At which pressure does the minimum direct gap of PbTe (rock salt) reach 0.61 eV, within 0.01 eV? Calculations with PBE in FLEUR MaX-R8.1 are used to answer this question. Before these calculations, the structures were relaxed with a different method, PBEsol. Calculations are available only at the following settings: 0, 1.5, 3 and 6 GPa.

Starting at 0 GPa gives a value of 0.71 eV. With the extreme setting of the first run giving too high a result, every remaining candidate lay on a single side of it. Of these, 1.5 GPa was tried next, and the calculation returned 0.64 eV. The last step went the right way but not far enough, so the next run is at 3 GPa, further on. It gives 0.57 eV. None of the available settings reproduces 0.61 eV within the tolerance. The two adjacent settings 1.5 GPa and 3 GPa give results on either side of it. The closest is 1.5 GPa, at 0.64 eV, while a straight line drawn between the two results crosses the target at approximately 2.1 GPa.

The table below lists every run described above, in the order in which the runs were carried out.

| pressure (GPa) | minimum direct gap (eV) |
|---|---|
| 0 | 0.71 |
| 1.5 | 0.64 |
| 3 | 0.57 |